**A search among crystals of four elements for a given mean nearest-neighbour distance**

Which of 11 crystals of four elements has a mean nearest-neighbour distance of 2.0585 Å, within 0.0200 Å? To find out, we calculate the mean nearest-neighbour distance for one candidate after another with PBEsol in Quantum ESPRESSO 7.5. Below, each candidate is shown with its mean atomic mass, known beforehand.

```
candidate    structure  mean atomic mass (u)
Ta2NbVC3           R3m                 77.40
ZnHgTeS           P3m1                106.41
YScPt2Sb2        P-4m2                127.92
Na2TaNbO6         Pmm2                 41.58
BaSr2Ti3O9      P4/mmm                 40.01
Al5GaP4N2           Cm                 29.71
Al2GaIn9N12       P31m                 55.21
ZrHf4TiN4           Pm                 90.91
ZnCdMo2O8           P2                 41.47
AlCoCuW           P4mm                 83.33
HfTiNb2C4          R3m                 57.53
```

The choice is guided by a pattern seen in earlier results for crystals of four elements: a higher mean atomic mass mostly comes with a larger mean nearest-neighbour distance. For YScPt2Sb2, the first candidate, the calculation yields 2.7647 Å. The target lies below this value. The next crystal should have a lower mean atomic mass, and ZnCdMo2O8, at 41.47 u, is chosen. Its result is 1.8680 Å. Drawing a straight line through the two latest results suggests a mean atomic mass of roughly 59.84 u. The closest remaining crystal is HfTiNb2C4, at 57.53 u, which yields 2.2146 Å. The linear estimate from the last two results is a mean atomic mass of about 50.30 u, so we take Al2GaIn9N12, whose mean atomic mass of 55.21 u is nearest among those left. It gives 2.0516 Å. Since the result agrees with the target value, 2.0585 Å, within the tolerance, this is the crystal we wanted.